The biaxial strain in the (0001) plane at which the density of NiRu3 (P-6m2) equals 11.080 g/cm³ within 0.020 g/cm³ is sought. Calculations are carried out with PBE in the unnamed plane-wave code. Calculations can be performed only at 0, +1, +2 and +3 %.

At 0 %, a value of 11.383 g/cm³ is obtained in the first run. So far the result is too high. It is known that stretching a crystal usually lowers its density. The search is therefore moved to +2 %, and 11.071 g/cm³ is obtained. This result is accepted as within the tolerance, and the search is concluded. If the results are interpolated, a value of exactly 11.080 g/cm³ corresponds to a setting of about +1.94 %.